This search targets a minimum direct gap of 3.29 eV (within 0.01 eV) for Sr2TiSnO6 (Fm-3m), varying the pressure. All runs use vdW-DF-C09 in SIESTA 5.4.2. Runs can be performed at 0, 1.5, 3, 4.5 and 6 GPa, but not at any intermediate setting.

Starting at 6 GPa, we obtain 3.36 eV.

Starting from an extreme setting, the first result came out too high. This leaves the settings on one side only, and the next run, with 3 GPa, yields 3.29 eV. That result meets the target of 3.29 eV within the tolerance, and we stop after two runs.